## Finding the biaxial strain in the (110) plane that gives Si (diamond) a chosen mean nearest-neighbour distance

Here the biaxial strain in the (110) plane serves as the setting to be tuned. The goal is a mean nearest-neighbour distance of 2.341 Å for Si (diamond), within 0.002 Å, as calculated with PBE in VASP. The available runs cover the settings -1.5, -0.75, 0, +0.75 and +1.5 %. No other setting can be run.

The initial setting is 0 %. It gives 2.368 Å. It is known that stretching a crystal usually moves its atoms apart. With the current value too high, this fixes the side on which the next setting lies. The run at −0.75 % gave 2.355 Å. A linear estimate puts the target at roughly −1.56 %. The nearest setting, −1.5 %, gives 2.342 Å. This result lies within the tolerance, so the search ends here.

The runs described above are summarised below in chronological order.

| strain (%) | mean nearest-neighbour distance (Å) |
|---|---|
| 0 | 2.368 |
| −0.75 | 2.355 |
| −1.5 | 2.342 |